The task is to pick out, from 12 point defects in crystals that contain nitrogen, one with a substitution energy of 1.1 eV within 0.2 eV. The candidates are calculated singly with LDA in Quantum ESPRESSO.

For each candidate, the distance to the site's neighbours is known from calculations done before. The values are:

<table>
<tr><th>candidate</th><th>crystal structure</th><th>defect</th><th>mean distance to neighbours (Å)</th></tr>
<tr><td>AlN</td><td>wurtzite</td><td>As-doped, cell of 36 atoms</td><td>2.242</td></tr>
<tr><td>Ta2CN</td><td>Pmma</td><td>H-doped, cell of 32 atoms</td><td>2.297</td></tr>
<tr><td>Sc2Al2InN5</td><td>R3m</td><td>Co-doped, cell of 40 atoms</td><td>2.065</td></tr>
<tr><td>ScAlN2</td><td>R-3m</td><td>Pb-doped, +2% biaxial strain in the (0001) plane, cell of 32 atoms</td><td>2.266</td></tr>
<tr><td>HfN</td><td>rock salt</td><td>Ta-doped, cell of 32 atoms</td><td>2.234</td></tr>
<tr><td>Sc3In2N5</td><td>Immm</td><td>Sn-doped, cell of 30 atoms</td><td>2.218</td></tr>
<tr><td>YSc2N3</td><td>I4/mmm</td><td>C-doped, cell of 30 atoms</td><td>2.312</td></tr>
<tr><td>Al2InAsN2</td><td>I-4m2</td><td>Zn-doped, cell of 30 atoms</td><td>2.055</td></tr>
<tr><td>TaNbCN</td><td>R3m</td><td>Cl-doped, cell of 28 atoms</td><td>2.527</td></tr>
<tr><td>HfNbCN</td><td>R3m</td><td>Mo-doped, cell of 28 atoms</td><td>2.222</td></tr>
<tr><td>ZrTiN2</td><td>R-3m</td><td>Hf-doped, cell of 28 atoms</td><td>2.202</td></tr>
<tr><td>Sc3InN4</td><td>Cmmm</td><td>Sn-doped, cell of 32 atoms</td><td>2.219</td></tr>
</table>

In earlier results for point defects in crystals that contain nitrogen, those with a larger distance to the site's neighbours have tended to show a higher substitution energy, and we use that to choose the next candidate.

The search opens with Pb-doped ScAlN2. Its substitution energy is 8.0 eV.

The value is too high, so we went for Zn-doped Al2InAsN2, which has a smaller distance to the site's neighbours of 2.055 Å. It gives -0.7 eV.

A straight line through the last two results puts the target at a distance to the site's neighbours of about 2.099 Å. Of the candidates left, Co-doped Sc2Al2InN5 comes closest, with 2.065 Å, and it gives 3.1 eV.

After three runs, we have not found the crystal we were looking for. The results and the search rule point to a distance to the site's neighbours between 2.055 Å and 2.065 Å, aiming at 1.1 eV, yet no candidate left to try has a value there. Of everything computed, Zn-doped Al2InAsN2 came closest with -0.7 eV.